Searching crystals of space group Pmmm that contain carbon for a target density

This page records a search among 12 crystals of space group Pmmm that contain carbon for a density of 11.28 g/cm³, with a tolerance of 0.30 g/cm³. Each candidate is calculated in turn with PBEsol in Quantum ESPRESSO 7.5.

We already have the mean atomic mass for all the candidates. It is given in the table below.

| candidate | mean atomic mass (u) |
|---|---|
| Ta3VC4 | 80 |
| Ta3NbC4 | 85 |
| TiVC2 | 31 |
| V4CN3 | 32 |
| Fe3Co3Pb2C2 | 78 |
| Nb4CN3 | 53 |
| Nb4CO3 | 54 |
| Zr4CN3 | 52 |
| Ta3WC4 | 97 |
| TaNbCr4C6 | 46 |
| Nb4As3C | 76 |
| Ti4CN3 | 31 |

For crystals of space group Pmmm that contain carbon, previous results suggest that the density is usually higher when the mean atomic mass is higher. This steers the search.

The search begins with TiVC2, giving 5.30 g/cm³. The value falls short of the target, which points to a higher mean atomic mass. The next candidate is Nb4As3C, with 76 u, giving 7.70 g/cm³. This is below the target, so we move to a crystal with a higher mean atomic mass, namely Ta3WC4 (97 u), which gives 14.96 g/cm³. From a straight line through the last two results, the mean atomic mass we want is about 86 u. The nearest remaining candidate is Ta3NbC4 (85 u), giving 12.95 g/cm³. The linear estimate from the last two results is a mean atomic mass of about 75 u. The closest remaining candidate is Fe3Co3Pb2C2, at 78 u, which gives 11.31 g/cm³. This is the crystal we were looking for, so the search ends here.